Selecting one of the crystals that contain cobalt by its mean nearest-neighbour distance

I want to find which of the 9 crystals that contain cobalt reaches a mean nearest-neighbour distance of 2.3232 Å, within 0.0100 Å. To answer this I calculate one candidate at a time with PET-OMAD-S in UPET. Known values of the mean atomic mass for all candidates:

| candidate | mean atomic mass (u) |
|---|---|
| CoIrSi4 (P4/mmm) | 60.6 |
| Al2CoOs (P4/mmm) | 75.8 |
| Co3PdSi4 (R3) | 49.4 |
| Co3Ni3Sn4TeS3 (Cm) | 75.1 |
| Al2CoRu (Heusler) | 53.5 |
| InCoAuBi (Pmn2_1) | 144.9 |
| CoPdO2 (R-3m) | 49.3 |
| ZrCo2Si6 (P-3m1) | 42.0 |
| Co3NiSi8 (Cmmm) | 38.3 |

For crystals that contain cobalt, earlier results link a higher mean atomic mass to a larger mean nearest-neighbour distance in most cases. That guided which candidate I took. Starting with Al2CoOs, I obtain a mean nearest-neighbour distance of 2.5305 Å. Since the result is above the target, I picked a crystal with a lower mean atomic mass: ZrCo2Si6, at 42.0 u. It gives 2.3255 Å. That matches the target of 2.3232 Å, and the search ends after two runs.